# Finding the biaxial strain in the (110) plane at which TlPd3 (I4/mmm) reached a chosen volume per atom

The task was to find the biaxial strain in the (110) plane that brought the volume per atom of TlPd3 (I4/mmm) to 16.227 Å³, within 0.010 Å³. Each run was a PBEsol calculation done in VASP. We restricted ourselves to 0, +0.5, +1 and +1.5 %, because no calculations could be carried out at any other setting.

We started at 0 % and got 16.116 Å³. We were too low at this stage. Since stretching a crystal usually gives it more volume, we moved to +1 %, on the side that should correct this. That run gave 16.255 Å³. The target lay between the results at 0 % and +1 %, so we tried +0.5 %, which lies between them. It gave 16.183 Å³. The search finished with no match. Between the neighbouring settings +0.5 % and +1 % the result passed through the target of 16.227 Å³, but neither run came within the tolerance. The closer of the two was +1 %, which gave 16.255 Å³. A straight line through both results reached the target at about +0.81 %.